The question addressed here is which of 13 crystals of three elements has a band gap of 3.403 eV, within 0.200 eV. The band gap is calculated for one candidate at a time with PBE+rVV10L+U in VASP. The calculations rest on crystal structures obtained beforehand by relaxation with PBEsol. The mean atomic mass of each candidate is already known and is listed in the following table.

```
candidate         mean atomic mass (u)
TaCrO4 (I4_1md)                  49.49
Si3SnO8 (C2)                     27.58
RuSbO3 (P4mm)                    54.17
MgGeN2 (R-3m)                    31.24
ZrSi3O8 (C2)                     25.29
HfSi3O8 (C2)                     32.56
TiSbO3 (P4mm)                    43.52
TiSi3O8 (C2)                     21.68
WMoO6 (Pmm2)                     46.97
Ag5Br2Cl3 (Immm)                 80.55
CdGeN2 (R-3m)                    53.26
MgZnO2 (P3m1)                    30.42
Zn4SeS3 (P-43m)                  54.58
```

Among crystals of three elements, previous calculations indicate that a higher mean atomic mass generally accompanies a smaller band gap. The search is directed accordingly.

1. Starting with RuSbO3, the calculated band gap amounts to 0.000 eV.
2. The value lies below the target. The next candidate is therefore Si3SnO8, with a lower mean atomic mass of 27.58 u, and its calculation yields 3.521 eV.

With this value the search is complete, as this crystal meets the requirement.